Finding the biaxial strain in the (10-10) plane that gives WMoN2 (P-3m1) a chosen Fermi velocity

The Fermi velocity of WMoN2 (P-3m1) depends on the biaxial strain in the (10-10) plane. We look for the biaxial strain in the (10-10) plane that gives 7.068 ×10⁵ m/s, within 0.030 ×10⁵ m/s. For this we run WC calculations in SIESTA. The runs are limited to 0, +0.8, +1.6 and +2.4 %.

At 0 %, the first run gives 7.418 ×10⁵ m/s. The first run used the setting at one end of the range, and its result was too high. Only settings on one side of it are left. The next run uses +1.6 %. It gives 7.087 ×10⁵ m/s. This result matches 7.068 ×10⁵ m/s within the tolerance. So the search is complete.